ScAuSn (half-Heusler): finding the pressure that gives the wanted lattice parameter a

I wanted the pressure at which ScAuSn (half-Heusler) has a lattice parameter a of 6.500 Å, to within 0.002 Å. To find it, I ran optB88-vdW in CP2K 2026.2. The only settings available for runs are 0, 0.5, 1 and 1.5 GPa.

First run: 0.5 GPa, result 6.508 Å. The result so far is too high. Since pressure usually shortens the lattice parameters, I moved to 1.5 GPa, which gives 6.485 Å. Drawing a straight line through the last two results puts the target near 0.85 GPa. So next is 1 GPa, giving 6.496 Å. The search ends without a match. The target of 6.500 Å lies between the results for 0.5 GPa and 1 GPa, which are neighbouring settings, but neither is within the tolerance. The closest is 1 GPa, with 6.496 Å. A straight line between the two results reaches the target at about 0.83 GPa.